The aim is to find a crystal among 10 crystals that contain aluminium whose minimum direct gap is 3.724 eV, accurate to 0.040 eV. Candidates are run one at a time with PBEsol in Quantum ESPRESSO.

We already have the volumes per atom of all the candidates from earlier work:

```
candidate	structure	volume per atom (Å³)
Al3InO6	R32	9.535
Al4As3P	P-43m	22.249
ScAlInAs3	Imm2	26.244
AlIn3P4	I-42m	23.954
Al3GaAs2P2	R3m	21.570
ScAl2Ga3P6	P3m1	21.030
AlCd2AgTe4	I-42m	32.025
Al4AsP3	R3m	21.021
GaAlP2	Pmc2_1	20.294
Y2AlGa3N6	Cm	13.009
```

The choice is guided by earlier results for crystals that contain aluminium, in which candidates with a larger volume per atom mostly have a smaller minimum direct gap.

The first candidate is Al4AsP3, and its minimum direct gap comes out as 2.126 eV.

The result is too low. Choosing a smaller volume per atom, we take Al3InO6, whose volume per atom is 9.535 Å³, and get 3.748 eV.

That matches the target of 3.724 eV, and the search stops after two runs.